The share of Ba replaced by Sr at which the band gap of BaTiO3 (cubic perovskite) reaches 1.86 eV, within 0.01 eV, is sought by calculations with LDA in GPAW. No settings other than 0, 33.3, 66.7 and 100 % can be used for runs.

At 66.7 %, a value of 1.82 eV is obtained in the first run. This is too low, and one run does not show which way to go, so a second run is made at 0 %. It gives 1.78 eV. The change moved away from the target. The next run is therefore made on the other side, at 100 %, giving 1.86 eV. The target of 1.86 eV is thereby met within the tolerance. No further runs are needed.

The runs described above are collected in the following table in chronological order.

| share replaced (%) | band gap (eV) |
|---|---|
| 66.7 | 1.82 |
| 0 | 1.78 |
| 100 | 1.86 |